Calculations with PBEsol in GPAW 26.7.0 are used to locate the biaxial strain in the (11-20) plane at which the density of GaInAs2 (P3m1) equals 5.39 g/cm³ to within 0.01 g/cm³. Runs are available only at -0.75, 0, +0.75 and +1.5 %.

A first calculation at 0 % yields 5.44 g/cm³. The current value is too high, and stretching a crystal usually lowers its density. This points to +1.5 % as the next setting. It gives 5.33 g/cm³. From the last two runs, a straight line places the target at roughly +0.68 %, so the nearest available setting, +0.75 %, is run next and gives 5.39 g/cm³. The result matches the target of 5.39 g/cm³ within the tolerance, so the search stops after three runs.